# Finding the strain along [100] under uniaxial stress that gives Si3Ge3N8 (C2) the desired transverse strain

This section follows a search for the strain along [100] under uniaxial stress that brings the transverse strain of Si3Ge3N8 (C2) to 0.236 %, with a tolerance of 0.030 %, based on PET-MAD-S 1.6 runs in UPET. Runs are available at -1, -0.5, +0.5 and +1 % and at no other settings, which means the setting in question can only be one of these.

The search begins at +0.5 %, where the result is -0.127 %. It is known that a crystal that is stretched in one direction usually shrinks across it. With the current value too low, this pointed the search toward -1 %, and the run there gave 0.256 %.

With 0.256 % at -1 %, the target of 0.236 % is met, after two runs in total. An interpolation between the runs places the exact value of 0.236 % at roughly -0.922 %.